### Screening crystals of space group I4/mmm by maximum zone-centre phonon frequency without LO shift

We looked for a crystal among 11 crystals of space group I4/mmm whose maximum zone-centre phonon frequency without LO shift is 149.4 cm⁻¹, within 10.0 cm⁻¹, calculating one candidate at a time using r2SCAN in VASP.

Previous calculations already provide the mean nearest-neighbour distance for all candidates. They are collected in the table.

```
candidate  mean nearest-neighbour distance (Å)
CaC2                                    1.6948
Sr4Sb2O                                 2.8609
ScNi2Si2                                2.3908
BaAg2Se2                                2.9083
Sr4As2O                                 2.7426
Sr4Bi2O                                 2.8890
CeCu2Si2                                2.5216
YbPd2Pb2                                2.8634
Ti2Ag                                   2.8313
HfAu2                                   2.8949
MgAu2                                   2.8174
```

Earlier data on crystals of space group I4/mmm point the way here. Those with a larger mean nearest-neighbour distance mostly show a lower maximum zone-centre phonon frequency without LO shift.

First in line is ScNi2Si2. Its maximum zone-centre phonon frequency without LO shift is 463.0 cm⁻¹. Since the value is too high, the next candidate should have a larger mean nearest-neighbour distance. That is Sr4As2O, at 2.7426 Å, and it yields 362.8 cm⁻¹. That is too high, so a crystal with a larger mean nearest-neighbour distance comes next: HfAu2, with a mean nearest-neighbour distance of 2.8949 Å. It gives 144.8 cm⁻¹. This crystal is the one we were looking for, so the search stops here.